Which of 10 crystals that contain phosphorus has a density of 3.6 g/cm³, within 0.1 g/cm³? The density is calculated with PBE+D3(BJ) in CP2K 2026.2, one candidate at a time. Listed below is the mean atomic mass, already available, for each candidate.

<table>
<tr><th>candidate</th><th>structure</th><th>mean atomic mass (u)</th></tr>
<tr><td>ZnAl2P2I2</td><td>Fmm2</td><td>62.2</td></tr>
<tr><td>In4As3P</td><td>P-43m</td><td>89.4</td></tr>
<tr><td>Ca2PF</td><td>P-3m1</td><td>32.5</td></tr>
<tr><td>In3AsP2</td><td>C222_1</td><td>80.2</td></tr>
<tr><td>Ga3Sb2As4P</td><td>R3m</td><td>78.3</td></tr>
<tr><td>Ga4Bi2SbP</td><td>I-42m</td><td>106.2</td></tr>
<tr><td>MgSiAsP</td><td>R3m</td><td>39.6</td></tr>
<tr><td>P2Se3</td><td>P2_1/c</td><td>59.8</td></tr>
<tr><td>Al5Sb3AsP</td><td>R3m</td><td>60.6</td></tr>
<tr><td>AlGa2P3</td><td>P6_3mc</td><td>43.2</td></tr>
</table>

Among crystals that contain phosphorus, a higher mean atomic mass has mostly gone with a higher density in earlier results. The choice of candidates follows this.

Starting with In4As3P, the result is 5.3 g/cm³.

Since the value is too high, the search moves to a lower mean atomic mass. Al5Sb3AsP, with 60.6 u, gives 3.9 g/cm³.

A straight line through the last two results puts the target at a mean atomic mass of about 54.4 u. Of the remaining candidates, P2Se3 is nearest, with 59.8 u. It gives 4.0 g/cm³.

The result for P2Se3 moved away from the target, against the rule of thumb. The mean atomic mass is evidently not all that counts. The search continues. Since the value is too high, the search moves to a lower mean atomic mass. AlGa2P3, with 43.2 u, gives 3.5 g/cm³.

The target was 3.6 g/cm³. This crystal meets it within the tolerance, so the search stops here.